This search asks which of 17 crystals that contain sulfur has a band gap of 1.883 eV to within 0.090 eV. Candidates are calculated one by one with HSE06, using the unnamed plane-wave code.

For guidance, the table below gives the known mean atomic mass of each candidate.

```
candidate     structure  mean atomic mass (u)
MgPb2S3           P-3m1                    89
GaAg2BSe2S2          C2                    65
CuGePS              R3m                    50
MgCd5S6              Cm                    65
Cd4SeS3            Pmm2                    78
Cu2AgC3S3N3          Cm                    34
SnS2              Fd-3m                    61
Zn2InCuS4         I-42m                    55
Sn4Se7S             R3m                    88
AlGaCu2S4           I-4                    44
AlGaS5              I-4                    37
La4TeSO4           Cmmm                    78
CaWS4            I4_1/a                    59
ZnAu2SiSe2S2         C2                    89
BaW2S6             C2/m                    77
AlAuS2            I-42d                    72
Al2GaAg3S6         P31m                    53
```

Earlier work on crystals that contain sulfur shows that their band gaps mostly fall as their mean atomic masses grow, so the mean atomic mass of a candidate is a fair guide to its band gap.

The first candidate is MgCd5S6, and its band gap comes out as 2.432 eV.

We need a lower value, so we choose BaW2S6 with its higher mean atomic mass of 77 u. It gives 1.260 eV.

A straight line through the last two results puts the target at a mean atomic mass of about 71 u. Of the crystals left, AlAuS2 comes nearest, at 72 u, and gives 1.903 eV.

So this is the crystal that matches the target of 1.883 eV, and the search ends.